Among 13 crystals that contain zinc, a crystal with a band gap of 2.2 eV is sought, within a tolerance of 0.1 eV. Each candidate is calculated in turn, with RPBE in SIESTA 5.4.2. The candidates and their formation energy, as obtained in earlier calculations, are as follows.

| candidate | structure | formation energy (eV/atom) |
|---|---|---|
| Mg3ZnO4 | P4/mmm | -2.394 |
| ZnGeN2 | P3m1 | 0.019 |
| ZnCdO2 | P3m1 | -1.256 |
| Y6ZnAg | P-6m2 | -0.032 |
| Zn5Cd2Ni5 | P-3m1 | -0.002 |
| ZnHgTeSe | R3m | -0.427 |
| MgZnCdO3 | Cm | -1.631 |
| Zn4GaHgOs2 | R-3m | 0.314 |
| Mg2Zn3Cd2O7 | R3m | -1.652 |
| Mg2ZnCd3Se5S | P3m1 | -0.839 |
| Zn4GaCdOs2 | R-3m | 0.303 |
| MgZn3Cd2O6 | Cm | -1.445 |
| Zn2CdO3 | Cm | -1.260 |

In earlier work on crystals that contain zinc, crystals with a higher formation energy have mostly shown a smaller band gap. The next candidate is chosen with this in mind. For Zn5Cd2Ni5, the first candidate, the calculation gave 0.0 eV. Too low. Following the rule of thumb, Mg3ZnO4 (P4/mmm) was chosen next for its lower formation energy of -2.394 eV/atom, and it gave 2.5 eV. The result exceeds the target. The next candidate is therefore Mg2Zn3Cd2O7, whose formation energy is higher at -1.652 eV/atom. Its result was 0.3 eV. After three runs, no crystal meeting the condition has been found. The results and the search rule together place the formation energy of the wanted crystal between -2.394 eV/atom and -1.652 eV/atom, a range that no remaining candidate occupies. Nearest to the target of 2.2 eV was Mg3ZnO4 (P4/mmm), with 2.5 eV.